I wanted the pressure at which Al6CuIr (P-6m2) has a density of 5.644 g/cm³, to within 0.010 g/cm³. To find it, I ran PET-OMat-S in UPET. Runs are possible at 0, 1.5, 3 and 6 GPa and at no other settings.

The first run, at 0 GPa, gives 5.530 g/cm³. The result so far is too low. Since pressure raises the density, I moved to 3 GPa, which gives 5.671 g/cm³.

Since 0 GPa and 3 GPa bracket the target, the next run is at 1.5 GPa, between them, giving 5.602 g/cm³. No available setting hits the target. The results for 1.5 GPa and 3 GPa bracket 5.644 g/cm³, yet both miss the tolerance. I note 3 GPa as the closest, at 5.671 g/cm³, and a linear interpolation puts the target at roughly 2.4 GPa.